Which of 10 crystals that contain aluminium has a formation energy of -0.86 eV/atom, within 0.05 eV/atom? To find out, the formation energy is calculated with PET-OMAD-S+D3(BJ) in UPET for one candidate at a time.

As a starting point, earlier calculations supply the mean nearest-neighbour distance of each candidate, summarised below.

| candidate | structure | mean nearest-neighbour distance (Å) |
|---|---|---|
| AlIn4Sb3As2 | R3m | 2.66 |
| Al4AsP3 | Amm2 | 2.36 |
| Sc2AlInN4 | P4mm | 2.11 |
| GaAlSb2 | R3m | 2.62 |
| Al2SeS | R3m | 2.37 |
| GaAlN2 | P3m1 | 1.90 |
| Al2GaSbAs2 | I-4m2 | 2.48 |
| ScAlN2 | R-3m | 2.09 |
| ScAlIn2N4 | Cm | 1.99 |
| AlGaPN | P3m1 | 2.04 |

Among crystals that contain aluminium, a larger mean nearest-neighbour distance mostly goes with a higher formation energy, as earlier results show. This tells us which candidates to try first.

The search opens with AlGaPN, which gives -0.55 eV/atom.

This is too high, so the next candidate should have a smaller mean nearest-neighbour distance. We take GaAlN2, with a mean nearest-neighbour distance of 1.90 Å, and obtain -1.11 eV/atom.

Drawing a straight line through the last two results, we expect the target near a mean nearest-neighbour distance of 1.96 Å. The closest remaining candidate is ScAlIn2N4 (1.99 Å), which yields -0.83 eV/atom.

This is close enough to the target of -0.86 eV/atom, so this is the crystal we set out to find.